We search 10 films with (100) faces for an ionisation energy of 4.96 eV, within 0.20 eV, calculating one candidate at a time with PBE+D3 in SIESTA. The crystal structures had been relaxed beforehand with a different method, PBEsol.

Each candidate has already had its band gap calculated, and these earlier results are summarised below.

```
candidate,crystal structure,film,band gap (eV)
Hg5Te4S(100),Imm2,9.1 Å,1.025
AlGa2P3(100),I-4m2,7.7 Å,1.259
Mg2SiSnN4(100),I-4,11.8 Å,0.203
Al2O3(100),C2/m,11.5 Å,4.422
GaAlN2(100),Pmn2_1,9.4 Å,2.534
BaSrBi(100),Imm2,5.1 Å,0.250
Sr2Ca2Bi2O(100),Imm2,4.8 Å,1.090
SnSiO4(100),P-42_1m,8.9 Å,1.845
MgHg4S5(100),I-4m2,4.1 Å,1.778
Al3Ga2As3P2(100),Imm2,4.0 Å,1.857
```

Within films with (100) faces, those with a larger band gap have in earlier results mostly shown a higher ionisation energy, so the band gap serves as a guide when choosing among the candidates. BaSrBi(100) is calculated first, and its ionisation energy is 0.60 eV. The result is too low, so we pick GaAlN2(100), which has a larger band gap of 2.534 eV. Its calculation gives 5.78 eV. A straight line through the last two results puts the target at a band gap of about 2.172 eV. Of the candidates left, Al3Ga2As3P2(100) comes nearest with 1.857 eV, and it gives 5.29 eV. On a straight line through the last two points, the target corresponds to a band gap of about 1.401 eV. We therefore take AlGa2P3(100), whose band gap of 1.259 eV is the closest left, and obtain 5.40 eV. This goes against the rule of thumb, since AlGa2P3(100) lands further from the target. Other things than the band gap matter too, and the search carries on. Since the result is above the target, we turn to a crystal with a smaller band gap, namely Hg5Te4S(100) (1.025 eV). It gives 5.06 eV. We have therefore found the crystal in question and can stop here.